The pressure that brings the lattice parameter c of AlGe2SbTe5 (P3m1) to 16.644 Å ± 0.040 Å is sought, using rVV10 in the unnamed plane-wave code. Calculations can be set up at 0, 1.5, 3 and 6 GPa and at no other settings.

The search begins at 0 GPa, with a result of 17.108 Å. The value is too high. Since pressure usually shortens the lattice parameters, the next run uses 1.5 GPa, which gives 16.852 Å. From a straight line through the last two points, the target lies near 2.7 GPa. At 3 GPa, the nearest setting, the result is 16.664 Å. The result lies within the tolerance, and no further runs are needed.

The following table summarizes each run in the sequence in which it was carried out.

```
pressure (GPa)	c (Å)
0	17.108
1.5	16.852
3	16.664
```